Matching a required density within a set of crystals that contain niobium

This record covers a search among 10 crystals that contain niobium for a density of 9.96 g/cm³ within 0.20 g/cm³. The density of each candidate was calculated individually, using MACE-MPA-0 in MACE 0.3.16. The candidates and their known mean atomic mass were as follows.

| candidate | mean atomic mass (u) |
|---|---|
| TiNbO4 (P2_1/c) | 34.13 |
| ZrHf2Nb3N6 (P3m1) | 67.58 |
| Ta5NbCN2 (P1) | 115.30 |
| NbCuSe3 (C2/m) | 78.67 |
| TaNb4CN4 (P3m1) | 62.06 |
| NbRu (WC type) | 96.99 |
| ZrNb2N3 (C2/m) | 53.18 |
| K2NbSbO6 (Fm-3m) | 38.89 |
| Lu2NbAlO7 (Cm) | 52.89 |
| TiNbIr2O8 (Imm2) | 54.43 |

Earlier results for crystals that contain niobium showed that those with a higher mean atomic mass mostly had a higher density. This trend was used to choose the next candidate. Run one was done for Ta5NbCN2 and gave 13.91 g/cm³. With the result too high, the search moved to a lower mean atomic mass: NbCuSe3 (78.67 u), which gave 5.55 g/cm³. Drawing a straight line through the last two points gave a mean atomic mass of about 97.99 u. NbRu, with 96.99 u, was nearest among those left and yielded 10.06 g/cm³. The calculation for NbRu gave 10.06 g/cm³, which met the target of 9.96 g/cm³. In total, three runs were needed.